Goal: a band gap of 2.17 eV for Zn3HgS4 (Cm), within 0.04 eV, by choosing the thickness of a film with (010) faces. Method: PBEsol, run in GPAW. Only the settings 3.9, 5.8, 7.7 and 9.6 Å are open to us.

The starting point is 3.9 Å. There the value is 2.55 eV. The first run used an extreme setting. Its value is too high. Only settings on one side remain. The next run uses 7.7 Å. It gives 2.00 eV.

The target is bracketed by 3.9 Å and 7.7 Å. A run at 5.8 Å, inside that range, gives 2.15 eV. That result is close enough to the target of 2.17 eV. The search stops here.